I looked for the strain along [100] under uniaxial stress at which Si3GeC2 (Cmc2_1) has a band gap of 0.93 eV, within 0.01 eV. The runs used PBEsol in SIESTA 5.4.2. I didn't relax the structures with the method used here. They had been relaxed with HSE06 beforehand. The calculations can only be done at -0.5, 0, +0.5 and +1 %, so those are the values to pick from.

I began with a run at 0 %. It came out at 1.09 eV. That is too high. One run doesn't tell which way to go, so I ran a second one at +1 %. It gave 0.93 eV. This lies within the tolerance of the target. The search took two runs.